**Finding the shear strain between [100] and [001] that gives GaAlAs2 (P-4m2) a chosen band gap**

The question is which shear strain between [100] and [001] brings the band gap of GaAlAs2 (P-4m2) to 0.899 eV, within 0.010 eV. Runs with PBEsol in the unnamed plane-wave code are used to find it. The search is restricted to 0, +1.8, +3.6 and +5.4 %, since runs are possible at these settings alone.

The search begins at 0 %, which gives 1.068 eV. The first run was made at an extreme setting. Its result was too high. This left only the settings on one side as candidates. The next choice was +1.8 %, which gave 0.991 eV. Drawing a straight line through the last two points places the target near +4.0 %. At +3.6 %, the nearest setting, the result is 0.902 eV. This result lies within the tolerance, so the search ends here.